At which biaxial strain in the (0001) plane does the volume per atom of Hf2Ti3C2N3 (R3m) come to 11.16 Å³, within 0.04 Å³? Calculations with PBE in VASP 6.6.1 answer this. Only the settings -2.4, -1.2, 0, +1.2 and +2.4 % can be run.

At 0 %, the first result is 10.78 Å³. Value so far: too low. Known behaviour: stretching a crystal usually gives it more volume. Next setting: +2.4 %, result 11.16 Å³. The target of 11.16 Å³ is met within tolerance, and the search stops here.